For Au (fcc), we look for the biaxial strain in the (001) plane that brings the in-plane stress to 0.48 GPa, within 0.10 GPa. The runs are done with r2SCAN in the unnamed code. Runs can only be done at -2, -1, +1 and +2 %. Nothing in between is available.

A first run at -1 % gives a value of -0.50 GPa. We know that more stretching needs more tensile stress. With the value so far too low, the next setting to try is +1 %. It gives 0.03 GPa. The linear estimate from the last two runs puts the target near +2.7 %. We run at +2 %, the closest setting, and obtain 0.43 GPa. This meets the tolerance, which ends the search after three runs.

The table lists all runs described above, in the order in which they were made.

| strain (%) | in-plane stress (GPa) |
|---|---|
| -1 | -0.50 |
| 1 | 0.03 |
| 2 | 0.43 |